Selecting one of the crystals that contain oxygen by its minimum direct gap

To find a minimum direct gap of 6.987 eV, within 0.200 eV, among 14 crystals that contain oxygen, I ran PBE0 calculations in Quantum ESPRESSO 7.5 for one candidate after another. The geometries used here come from an earlier relaxation with PBEsol. Each candidate's mean atomic mass, which was available beforehand, is given below.

| candidate | structure | mean atomic mass (u) |
|---|---|---|
| Cu3AgO2 | R-3m | 55.08 |
| SrCO3 | R-3c | 29.53 |
| LaScAl2O6 | R32 | 33.38 |
| Ta2O5 | Pbam | 63.13 |
| TaNb2VO10 | Cm | 41.26 |
| KYO2 | R-3m | 40.00 |
| KLaO2 | R-3m | 52.50 |
| LiO | C2/m | 11.47 |
| KScO2 | R-3m | 29.01 |
| BPO4 | I-4 | 17.63 |
| BaCaHf2O6 | Fm-3m | 63.04 |
| TiO2 | Fd-3m | 26.62 |
| CaCO3 | R-3c | 20.02 |
| SiO2 | P4_12_12 | 20.03 |

The choice of the next candidate is guided by earlier results for crystals that contain oxygen, in which a higher mean atomic mass mostly coincided with a smaller minimum direct gap.

Starting with Cu3AgO2, the result is 2.607 eV. That is too low, so the next candidate should have a lower mean atomic mass: BPO4, at 17.63 u. It gave 10.342 eV. A linear estimate from the last two points places the target near a mean atomic mass of 33.87 u. The closest remaining candidate is LaScAl2O6, at 33.38 u, which yielded 6.399 eV. Draw a straight line through the last two points. It reaches the target at a mean atomic mass of roughly 31.03 u. SrCO3, at 29.53 u, is the closest match left. It gives 7.551 eV. I have to report that the search did not turn up the crystal. From the data collected so far, and following the selection rule, its mean atomic mass ought to lie between 29.53 u and 33.38 u. No candidate that has not yet been tried sits in that window. For reference, the closest result was 7.551 eV for SrCO3.